Reaching a set minimum direct gap in LaClO (P4/nmm) by varying the biaxial strain in the (001) plane

Goal: find the biaxial strain in the (001) plane at which LaClO (P4/nmm) has a minimum direct gap of 6.226 eV (±0.030 eV). All runs used HSE06@PBE in GPAW. The structures were relaxed with PBE beforehand. Runs are only available at -3, -1.5, 0, +1.5 and +3 %.

A first run at 0 % gives 6.388 eV. Too high, but one run can't show which way to move. A second run at +3 %: 6.714 eV. A straight line through the last two runs reaches the target at about -1.5 %. The nearest available setting is -1.5 %, which gives 6.242 eV. This is within the tolerance, and the search is done.